**The band gap of crystals that contain aluminium and the choice of one crystal to match a target**

Out of 12 crystals that contain aluminium, the aim was to find one with a band gap of 1.285 eV, allowing 0.200 eV. Candidates were calculated one after another with optB88-vdW in VASP. All crystal structures had been relaxed beforehand with PBE.

The known mean atomic mass of each candidate is given below.

| candidate | structure | mean atomic mass (u) |
|---|---|---|
| Al2Ga2SbAs3 | Cmm2 | 67.5 |
| Al3GaInAs5 | R3m | 64.0 |
| AlGa6N7 | C2/m | 38.8 |
| LaYAl2O6 | P4/mmm | 37.8 |
| MnAl4Pt | I4/mmm | 59.7 |
| AlBO3 | R-3c | 17.2 |
| ScAl2GaN4 | Pm | 28.1 |
| AlGa2N3 | R3 | 34.7 |
| Y2Sc2AlInN6 | C2 | 41.1 |
| LuAl3O6 | R3 | 35.2 |
| Y2ScAl2In3N8 | Cmm2 | 45.8 |
| Al5AgS8 | F-43m | 35.7 |

Earlier data on crystals that contain aluminium showed a higher mean atomic mass mostly paired with a smaller band gap. The next candidate was chosen with this in mind. The first candidate was LuAl3O6, whose band gap came out as 5.083 eV. Since the last result was too high, a candidate with a higher mean atomic mass was taken. For Al3GaInAs5 (64.0 u), 0.232 eV was obtained. According to a straight line through the two latest points, the target corresponded to a mean atomic mass near 57.7 u. We chose MnAl4Pt, whose mean atomic mass of 59.7 u came closest, and obtained 0.000 eV. The result for MnAl4Pt moved away from the target, against the rule of thumb, so mean atomic mass was not all that counted. The search went on. Since the value was below the target, the search moved to a lower mean atomic mass with Y2Sc2AlInN6, at 41.1 u, which gave 1.152 eV. This crystal met the target within the tolerance, and the search ended after four runs.